Dependence of the volume per atom of TaMo (R-3m) on biaxial strain in the (0001) plane

Calculations with EAM in LAMMPS 22 Jul 2025 are used to determine the biaxial strain in the (0001) plane at which TaMo (R-3m) has a volume per atom of 17.2 Å³, within 0.1 Å³. Because the runs were restricted to 0, +1.5, +3 and +4.5 %, intermediate settings are not considered here.

The first run, at 0 %, gives 16.7 Å³.

As the result is too low and stretching a crystal usually gives it more volume, the search moves to +3 %. That run gives 17.3 Å³. Since the target of 17.2 Å³ is met within the tolerance, the search stops here.